The aim was a density of 4.76 g/cm³ for TiB (Pnma), within 0.01 g/cm³, by varying the biaxial strain in the (001) plane. Calculations used PBEsol in GPAW 26.7.0. Only -2, -1, 0, +1 and +2 % are available as settings for the runs.

The run at 0 % gives 4.68 g/cm³.

It is known that stretching a crystal usually lowers its density. The result so far was too low, so the next setting was -1 %. This gave 4.76 g/cm³. The search stops here, since the result matches 4.76 g/cm³ within the tolerance.